**Screening films with (10-10) faces by electron affinity**

Here, 15 films with (10-10) faces are candidates. One of them should have an electron affinity of 3.51 eV, within 0.07 eV. The candidates are calculated one by one with PBE, using the unnamed plane-wave code.

For each candidate, band gap has already been calculated. The results are given in the table.

```
candidate             crystal structure                     film  band gap (eV)
SiC(10-10)                     wurtzite         10.7 Å, H-capped           2.76
AlP(10-10)                     wurtzite                   13.5 Å           1.76
GaP(10-10)                     wurtzite                   10.1 Å           1.47
Mg2Zn3SnSe3S3(10-10)               P31m                   12.1 Å           1.54
CdPbTe2(10-10)                     R-3m                    7.8 Å           0.80
Al6As5P(10-10)                     P31m                   18.1 Å           1.51
Sc2InN3(10-10)                    P-3m1                   11.1 Å           0.31
LiMgP(10-10)                      P-62m                   17.0 Å           0.45
MgZn3CdGeO6(10-10)                    –  10 Å, Ge at the surface           1.42
AlN(10-10)                     wurtzite                    8.1 Å           2.52
CoF3(10-10)                        R-3c                    4.4 Å           0.22
InN(10-10)                     wurtzite                    9.3 Å           0.36
Al5InN6(10-10)                     P31m                   14.4 Å           2.44
GaCuO2(10-10)                  P6_3/mmc                   10.5 Å           0.57
Cd6TeSe2S3(10-10)                  P31m                    6.5 Å           1.77
```

Earlier results for films with (10-10) faces show that those with a larger band gap mostly have a smaller electron affinity. This is used to guide the choice. First, MgZn3CdGeO6(10-10) is calculated. The result is 4.22 eV. Too high a value is found. Next comes Cd6TeSe2S3(10-10), whose band gap is larger, at 1.77 eV. The result is 4.02 eV. A linear estimate points to a band gap of about 2.66 eV. Among the remaining crystals, SiC(10-10) is closest (2.76 eV). For it, 2.19 eV is found. The result is too low. A smaller band gap is therefore sought. Al5InN6(10-10) is chosen (2.44 eV), and it gives 3.57 eV. This crystal is accordingly the one looked for, and no further crystals are examined.